We seek the strain along [110] under uniaxial stress at which TmVO4 (I4_1/amd) has a volume per atom of 13.282 Å³, to within 0.006 Å³. The volume per atom is calculated with PET-OMat-S using UPET. Consider only -2, -1, 0, +1 and +2 %, since runs at any other setting are not possible here.

We begin at +1 % and obtain 13.344 Å³.
With the value too high, the next setting is chosen on the side indicated by the fact that stretching a crystal usually gives it more volume. This is -1 %, and the result is 13.284 Å³.
The value is accepted. In total, two runs were made.